This entry records a search among 9 crystals that contain barium for one with a volume per atom of 12.704 Å³, to within 0.700 Å³. Candidates are calculated one after another using PBE in VASP.

The mean atomic mass of each candidate, known beforehand, is given in the table below.

```
candidate               mean atomic mass (u)
BaCaHf2O6 (Pmm2)                       63.04
Ba3Cd2Sb4 (C2/m)                      124.87
BaCo2AsPO8 (R3)                        37.62
Ba2Zr2TiPbO9 (P3m1)                    57.08
Ba2SrTi3O9 (Amm2)                      43.32
Ba2NaLiAs2 (P-62m)                     75.74
Ba2Ca3Co2Sb6 (Pbam)                    95.64
Ba3TiO5 (I4/mcm)                       59.98
Ba2Ca2Cu3HgO8 (P4/mmm)                 54.63
```

Previous results for crystals that contain barium point to a common tendency, namely that a higher mean atomic mass mostly accompanies a larger volume per atom. This informs the choice.

The search began with Ba2NaLiAs2. Its volume per atom came out as 29.579 Å³. Too high. Following the rule of thumb, BaCo2AsPO8 was chosen next for its lower mean atomic mass of 37.62 u, and it gave 13.065 Å³. The result matches the target of 12.704 Å³, so this is the crystal that was looked for. The search took two runs.